For AlCuTe2 (P3m1), the question is which biaxial strain in the (0001) plane brings the mean nearest-neighbour distance to 2.5414 Å within 0.0010 Å. Calculations with PBEsol in GPAW were used to find out. In practice, runs were possible at the following settings and no others: -1, -0.5, 0, +0.5 and +1 %.

I started at 0 %, which gives 2.5486 Å. It is known that stretching a crystal usually moves its atoms apart. As the result up to this point was too high, this pointed towards −0.5 %, which gave 2.5433 Å. The value moved towards the target without reaching it, so −1 % was tried next and gives 2.5382 Å. No setting gave a result within the tolerance. The target of 2.5414 Å lies between the results for −1 % and −0.5 %, which are neighbouring settings, but neither is close enough. The nearer of the two is −0.5 %, with 2.5433 Å, and a straight line between the two results reaches the target at about −0.69 %.